## A target density among crystals of space group Pmm2

Aim: among 13 crystals of space group Pmm2, find one with a density of 3.61 g/cm³, within 0.20 g/cm³. Candidates are calculated one by one with PET-MAD-S 1.6+D3(BJ) in UPET 0.3.1. Below, the mean atomic mass of each candidate, known in advance.

\begin{tabular}{lr}
\hline
candidate & mean atomic mass (u) \\
\hline
ZrHfGe2O8 & 45.25 \\
HfTiPb2O6 & 73.68 \\
AlGaIn2Sb4 & 101.67 \\
ZrTiN2Cl2 & 39.67 \\
SrPbAsI & 124.16 \\
MgCd3Te2SeS & 90.97 \\
Al4SbAsP2 & 45.82 \\
Mg2Zn2TeS3 & 50.39 \\
B8AsPN6 & 17.28 \\
Zn3HgTe2Se2 & 101.23 \\
MgZn2CdTeS3 & 61.41 \\
GaInAsP & 72.61 \\
Cd2Hg2SeS3 & 100.14 \\
\hline
\end{tabular}

Since a higher mean atomic mass has mostly meant a higher density for crystals of space group Pmm2 in earlier results, the next candidate is picked by its mean atomic mass.

First up is Zn3HgTe2Se2, at 6.30 g/cm³.

To come down, the next choice is Mg2Zn2TeS3, whose mean atomic mass of 50.39 u is lower. It gives 3.65 g/cm³.

This is the crystal that was wanted, and the search ends.